Which of these 11 sheets that contain germanium has a minimum direct gap of 0.859 eV, within 0.050 eV? I answered this with PBE+D3(BJ) calculations in the unnamed plane-wave code, one candidate after another.

The mean nearest-neighbour distance of each candidate is known from earlier calculations:

```
candidate,form,mean nearest-neighbour distance (Å)
GeSn2Se6,single layer,2.62
Ga3TlGe4Te4,single layer,2.55
SiGe5AsP5,single layer,2.34
GeSnSe2S2,single layer,2.52
GeP,2 layers,2.36
ZrGeTe4,single layer,2.74
Ge2SnSe3S3,single layer,2.51
SiGeP2,2 layers,2.30
GeSn2Se5S,2 layers,2.60
GeSnSe3S,single layer,2.54
GeAsSe,3 layers,2.41
```

Earlier results for sheets that contain germanium show that those with a larger mean nearest-neighbour distance mostly have a smaller minimum direct gap. I use this to guide the choice. The first candidate is GeSn2Se5S, and its minimum direct gap comes out as 0.336 eV. That is too low, so I take a crystal with a smaller mean nearest-neighbour distance: Ge2SnSe3S3, with 2.51 Å. It gives 0.872 eV. That matches the target of 0.859 eV, so the search ends here after two runs.